The task is to find a crystal with a substitution energy of 0.385 eV, within 0.030 eV. There are 9 gallium-doped crystals to choose from. We calculate them one by one with PBE in GPAW. We already have the change in volume per atom for all candidates from earlier calculations. They are listed below.

```
candidate,crystal structure,defect,change in volume (%)
Si3GeO8,Cmmm,"Ga-doped, cell of 24 atoms",3.906
Cd3SeS2,P3m1,"Ga-doped, cell of 36 atoms",-0.153
Si4Ge3C,P-43m,"Ga-doped, cell of 32 atoms",0.606
Si2Ge5Sn,P3m1,"Ga-doped, cell of 32 atoms",-1.618
BaAlGe,P-6m2,"Ga-doped, +2.25% biaxial strain in the (0001) plane, cell of 24 atoms",-0.176
Cs2PbCl6,Fm-3m,"Ga-doped, cell of 36 atoms",-1.605
Si4Ge3Sn,Cm,"Ga-doped, cell of 32 atoms",-1.359
Si,Ia-3,"Ga-doped, cell of 32 atoms",0.298
Ti2AlC,P6_3/mmc,"Ga-doped, cell of 32 atoms",-0.149
```

Among gallium-doped crystals, a larger change in volume per atom mostly goes with a higher substitution energy. Earlier results show this. It guides our choice.

Our first choice is Ga-doped Si3GeO8. The calculated substitution energy is 4.044 eV.

This lies above the target. So we move to a smaller change in volume per atom. Ga-doped BaAlGe has -0.176 % and gives -0.180 eV.

A linear estimate through the two most recent results gives a change in volume per atom of about 0.370 %. Of the candidates still available, Ga-doped Si lies nearest at 0.298 %, and its result is 0.392 eV.

This crystal meets the target of 0.385 eV. The search ends after three runs.